Matching a desired density within crystals that contain arsenic

A crystal with a density of 6.48 g/cm³, within 0.20 g/cm³, is sought among 14 crystals that contain arsenic. One candidate at a time is calculated with PBE in VASP 6.6.1. The mean atomic mass is available for all candidates and appears in the following table.

```json
[
  {"candidate": "Al4InAs2P3", "structure": "R3m", "mean atomic mass (u)": 46.6},
  {"candidate": "Ga5In3As4N4", "structure": "P3m1", "mean atomic mass (u)": 65.5},
  {"candidate": "Ba2As2O5", "structure": "P2_1/c", "mean atomic mass (u)": 56.1},
  {"candidate": "Mg3AsP", "structure": "Cmme", "mean atomic mass (u)": 35.8},
  {"candidate": "Al2GaIn3As3P3", "structure": "P31m", "mean atomic mass (u)": 65.5},
  {"candidate": "Al2Ga4AsP2N3", "structure": "C2", "mean atomic mass (u)": 42.6},
  {"candidate": "EuCd2SbAs", "structure": "P-3m1", "mean atomic mass (u)": 114.7},
  {"candidate": "Al7InAs2P6", "structure": "C2", "mean atomic mass (u)": 40.0},
  {"candidate": "In5As4N", "structure": "Cm", "mean atomic mass (u)": 88.8},
  {"candidate": "B2AsN", "structure": "P3m1", "mean atomic mass (u)": 27.6},
  {"candidate": "In4SbAs2P", "structure": "R3m", "mean atomic mass (u)": 95.2},
  {"candidate": "Al2In5As3P4", "structure": "R3m", "mean atomic mass (u)": 69.8},
  {"candidate": "Al7InAs3P5", "structure": "Cm", "mean atomic mass (u)": 42.7},
  {"candidate": "TbAs", "structure": "rock salt", "mean atomic mass (u)": 116.9}
]
```

Among crystals that contain arsenic, a higher mean atomic mass mostly goes with a higher density. This is known from earlier results. We use it to choose the next candidate.

1. The first candidate is Al4InAs2P3, with a density of 3.37 g/cm³.
2. Since the value is too low, EuCd2SbAs is taken next for its higher mean atomic mass of 114.7 u. The result is 6.83 g/cm³.
3. The result is above the target. A lower mean atomic mass is chosen next: In4SbAs2P, with 95.2 u, which gives 5.19 g/cm³.

The search ended without a match after three runs. Based on the results so far and the search rule, the sought crystal should have a mean atomic mass between 95.2 u and 114.7 u. None of the untried candidates falls in this range. The closest result was that of EuCd2SbAs, with 6.83 g/cm³.